Setting the birefringence of PbTiO3 (P4mm) through the choice of strain along [001] under uniaxial stress

At which strain along [001] under uniaxial stress does the birefringence of PbTiO3 (P4mm) reach -0.074, within 0.001? PBEsol calculations in Quantum ESPRESSO answer this. Before the property calculations, each structure was relaxed with PBE. You can run the calculation at -2.25, -1.5, -0.75 and 0 %, but at no other setting.

The first run, at 0 %, gives -0.060.

Since the first run, at an extreme setting, came out too high, the search can only move in one direction. -0.75 % is next and yields -0.066.

A straight line through the last two results points to roughly -1.75 %. We take -1.5 %, the nearest setting available, and get -0.070.

The linear estimate from the last two runs is about -2.25 %, so the next run is at -2.25 %, the closest available setting: -0.074.

The result is close enough to -0.074, and the search ends here.